Goal: an elastic constant C11 of 240 GPa, with a tolerance of 8 GPa. Candidates: 13 crystals of space group P4/mmm that contain nitrogen. Method: SevenNet-0 in SevenNet 0.13.0, one crystal per run.

The formation energy of every candidate is known from earlier calculations and listed below.

| candidate | formation energy (eV/atom) |
|---|---|
| ZrTiN2 | -1.69 |
| YAlN2 | -1.09 |
| TiNbN2 | -1.36 |
| YSc2InN4 | -1.32 |
| Sc2AlGaN4 | -1.24 |
| Fe2CoRhN | -0.02 |
| HfTiN2 | -1.78 |
| Zr2SeN | -0.97 |
| Sr6TeCN2 | -0.37 |
| Sc3AlN4 | -1.71 |
| Ni2Cu2N | 0.26 |
| HfTiCN | -1.43 |
| HfGeN2 | -0.54 |

Among crystals of space group P4/mmm that contain nitrogen, those with a higher formation energy mostly have a lower elastic constant C11, according to earlier results. The choice follows that.

1. Starting with TiNbN2 gives 430 GPa.
2. The last result is above the target, so the search moves to a higher formation energy. Sr6TeCN2, with -0.37 eV/atom, gives 81 GPa.
3. A straight line through the last two results puts the target at a formation energy of about -0.82 eV/atom. Closest among those left is Zr2SeN (-0.97 eV/atom), which gives 244 GPa.

With this result, the crystal sought is identified.